# Finding a target minimum direct gap among crystals of space group P2/m

Among 8 crystals of space group P2/m, we look for one that reaches a minimum direct gap of 0.62 eV, within 0.03 eV, calculating each candidate with r2SCAN in VASP. r2SCAN+D3(BJ) provides the relaxed crystal structures that these calculations start from.

The known mean atomic mass of all candidates appears in the following table.

```
candidate   mean atomic mass (u)
ZnCdH4O4                   24.58
BiSbTe2Se                 132.98
HfTiS4                     59.10
ZrPtS4                     69.09
Zr2HfTiSe8                 86.71
ZrSnS4                     56.36
GaCuBr4                    75.48
GaCuCl4                    45.84
```

To choose among the candidates, the search uses what earlier results show for crystals of space group P2/m, namely that a higher mean atomic mass mostly comes with a smaller minimum direct gap. A first calculation for GaCuCl4 yields 1.04 eV. Too high, so we pick a crystal with a higher mean atomic mass, namely ZrPtS4 at 69.09 u. It yields 1.13 eV. Against the rule of thumb, ZrPtS4 takes us further from the target. The mean atomic mass does not decide the outcome alone. A higher mean atomic mass should bring the value down, so we try Zr2HfTiSe8 (86.71 u) and find 0.42 eV. Joining the last two results by a straight line, we expect the target at a mean atomic mass of about 81.75 u. GaCuBr4, at 75.48 u, lies nearest and gives 0.62 eV. With 0.62 eV, GaCuBr4 meets the target of 0.62 eV, and the search ends after four runs.